At which pressure the band gap of LiAgSb2F12 (R-3m) reaches 1.579 eV, within 0.001 eV, is determined below by a series of PBEsol calculations in VASP 6.6.1. The available runs are restricted to the settings 0, 2.5, 5, 7.5 and 10 GPa.

A first calculation at 0 GPa gives 1.766 eV. Because the initial run was made at the extreme setting and its value was too high, the search could continue in one direction only. At 5 GPa the value is 1.600 eV. The last step brought the result closer without reaching the target. A further step to 10 GPa gives 1.579 eV. This meets the target within the tolerance, and the search is concluded.